# Volume per atom of Li16Ta2N8O (R-3) as a function of biaxial strain in the (0001) plane

Target: a volume per atom of 9.824 Å³ (within 0.020 Å³) for Li16Ta2N8O (R-3). The biaxial strain in the (0001) plane is varied and each setting is calculated with PBE in VASP. The entries for this crystal cover -1.5, -0.75, 0, +0.75 and +1.5 % and no other settings.

At 0 %, the starting point, the result is 9.740 Å³. So far the value is too low. It is known that stretching a crystal usually gives it more volume. Accordingly +1.5 % is tried next and yields 9.918 Å³. The last two results, joined by a straight line, point to about +0.71 %. At +0.75 %, the nearest setting, the result is 9.827 Å³. This satisfies the tolerance. No more settings are tried.